To find at which pressure the band gap of In4I2BrCl (Cm) comes to 0.67 eV, within 0.01 eV, we ran calculations with LDA in CP2K. Calculations can be run only at the following settings: 0, 0.5, 1 and 1.5 GPa.

We start at 0 GPa, which gives 0.81 eV. The starting setting sat at the edge of what is available, and the value it produced is too high. That leaves only settings on one side. Running 0.5 GPa next gives 0.74 eV. A straight line through the last two runs reaches the target at about 1.00 GPa. The nearest available setting is 1 GPa, which gives 0.67 eV. With this result inside the tolerance, the search for 0.67 eV is complete after three runs.